At what biaxial strain in the (0001) plane does the Fermi velocity of NbS (NiAs type) reach 4.999 ×10⁵ m/s, within 0.005 ×10⁵ m/s? This is determined by calculations with PBEsol in FLEUR MaX-R8.1. Before these calculations, the structures were relaxed with r2SCAN, which is not the method used here. The available settings are limited to 0, +1, +2 and +3 %, and no runs can be made at other values.

The search begins at 0 %, with a result of 5.106 ×10⁵ m/s. The first value, obtained at the extreme setting, exceeds the target. Only one side is left open, and the next run, with +1 %, gives 5.089 ×10⁵ m/s.

The direction was correct but the distance insufficient, so +2 % is tried next. It yields 5.062 ×10⁵ m/s. The change was in the right direction but too small. A run further on, at +3 %, gives 4.999 ×10⁵ m/s. This value meets the tolerance, and no further runs are needed.